At which biaxial strain in the (001) plane does the in-plane stress of Mg5Cd2O7 (I4/mmm) come to -9.44 GPa, within 0.70 GPa? To answer this, PBE calculations are run in VASP 6.6.1 at several settings. Only the settings -3, -1.5, +1.5 and +3 % can be computed.

The first run, at +1.5 %, gives 3.28 GPa. The next setting follows from the fact that more stretching needs more tensile stress. Since the value so far is too high, the run is made at -1.5 %, and the result is -4.06 GPa. A straight line through the last two runs reaches the target at about -3.7 %. The nearest available setting is -3 %, which gives -9.02 GPa. This value matches -9.44 GPa within the tolerance, which ends the search.